Biaxial strain in the (0001) plane required for a target minimum direct gap in Li8HfO6 (R-3)

At which biaxial strain in the (0001) plane does the minimum direct gap of Li8HfO6 (R-3) come to 5.76 eV, within 0.02 eV? Calculations with PBEsol in CP2K are used to answer this. Results can be obtained for -0.8, 0, +0.8 and +1.6 %, and for no setting in between or beyond.

At 0 %, the first calculation gives 5.66 eV.

The value is too low. A single run gives no direction, so a second run follows at +1.6 %, giving 5.43 eV.

From a straight line through the two latest points, the target lies at about −0.70 %. At −0.8 %, the nearest setting, the result is 5.76 eV.

This is within the tolerance, and the search ends here.